To find a crystal with a longitudinal speed of sound of 4.4 km/s (tolerance 0.1 km/s) among 8 crystals that contain palladium, we calculated candidates individually with MACE-MPA-0 in MACE. The volume per atom of each candidate, known from earlier calculations, is listed in the following table.

| candidate | volume per atom (Å³) |
|---|---|
| CuPdSnBi (P3m1) | 21.28 |
| EuPdSb (P6_3/mmc) | 25.45 |
| NiPd2PtSi4 (P4mm) | 13.67 |
| MnNiPdPt (P2/m) | 14.26 |
| Co3Pd (P-6m2) | 12.20 |
| Co8PdRu (P2/c) | 11.81 |
| Fe2Ni5Pd4Pt (Pm) | 13.19 |
| Mn2NiPdSb2 (R3m) | 18.74 |

Among crystals that contain palladium, a larger volume per atom has mostly gone with a lower longitudinal speed of sound in earlier results. The search was guided by this relation. Starting with MnNiPdPt, we obtain a longitudinal speed of sound of 4.7 km/s. With the value above the target, we turned to Mn2NiPdSb2, whose volume per atom is larger at 18.74 Å³, giving 4.4 km/s. Accordingly, this is the crystal being sought, found after two runs.